I sought the share of Hg replaced by Al at which the lattice parameter a of HgSe (zinc blende) comes to 6.1245 Å with a tolerance of 0.0010 Å, running PBEsol calculations in the unnamed code at several settings. The available data are limited to the settings 0, 3.7, 6.25 and 12.5 %.

At 0 %, the starting point, the result is 6.1333 Å. I began at one end of the range of settings, and the result there was too high. All remaining candidates lie on the opposite side, so the second run uses 3.7 %. It gives 6.1275 Å. From the last two runs, a linear estimate puts the target at roughly 5.6 %. At 6.25 %, the nearest available setting, the result is 6.1213 Å. No setting meets the tolerance. The target of 6.1245 Å lies between the results for 3.7 % and 6.25 %, two neighbouring settings, but neither comes close enough. The nearer of the two is 3.7 %, with 6.1275 Å, and a straight line between the two results reaches the target at about 4.9 %.